At which biaxial strain in the (100) plane does the strain normal to the plane of PbZrO3 (P4mm) reach -1.026 %, within 0.100 %? This is answered here by calculations with PBE in VASP. The runs were limited to -1.5, -0.75, +0.75 and +1.5 %, and any answer has to be chosen from among these settings.

A first calculation at -1.5 % yields 1.032 %. The value so far is too high. Since a crystal that is stretched in a plane usually gets thinner across it, the next setting to try is -0.75 %, which gives 0.512 %. A straight line through the last two runs reaches the target at about +1.47 %. The nearest available setting is +1.5 %, which gives -0.989 %. Since this lies within the tolerance, the search is finished.